Searching among crystals that contain oxygen for a given volume per atom

Which of 12 crystals that contain oxygen has a volume per atom of 13.627 Å³, within 0.300 Å³? To find out, the volume per atom is calculated with PBEsol in VASP for one candidate at a time. The table below lists the mean atomic mass of each candidate, which is already known.

| candidate | structure | mean atomic mass (u) |
|---|---|---|
| TiNb3O8 | P-43m | 37.88 |
| Sr2MoO4 | I4/mmm | 47.88 |
| Cd2SnO4 | Pbam | 58.22 |
| La2MnZnO6 | R-3 | 49.41 |
| Hg3PIO4 | P2_13 | 91.52 |
| ScAgSeO | I4_1md | 61.95 |
| Cd2MoSiO7 | Cm | 41.90 |
| LaTaGe2O6 | P4/mmm | 56.11 |
| WGe2O5 | C2/m | 51.14 |
| MnCoO3 | R-3 | 32.37 |
| Ge2SnS2O4 | P1 | 43.57 |
| ZrSiO4 | P2_1/c | 30.55 |

Within crystals that contain oxygen, earlier results show the volume per atom mostly rising as the mean atomic mass does, so that a higher mean atomic mass points to a larger volume per atom. This guides the selection. For LaTaGe2O6, the first candidate, the calculation gives 15.276 Å³. Since the value exceeds the target, the search moves to Sr2MoO4, whose mean atomic mass of 47.88 u is lower. Its result is 13.811 Å³. Here the target of 13.627 Å³ is met, and the crystal in question has been found after two runs.